At which biaxial strain in its plane does the band gap of ZrPtTe2Se2 (single layer) reach 0.24 eV, within 0.03 eV? Calculations with revTPSS in VASP 6.6.1 answer this. The crystal structures were relaxed with r2SCAN before these calculations. The data set covers -1.5, 0, +1.5 and +3 % and no other settings.

Run 1 is at −1.5 %. The result is 0.18 eV. The first result, from an end setting, was too low. Settings on one side are all that is left. We try +1.5 % next. The result is 0.44 eV. The runs at −1.5 % and +1.5 % are on either side of the target. A run at 0 % in between gives 0.32 eV. The results for −1.5 % and 0 % lie on either side of 0.24 eV. No setting lies between them. Neither result is within the tolerance. The best one is −1.5 %, which gives 0.18 eV. A straight line gives about −0.9 % for the target.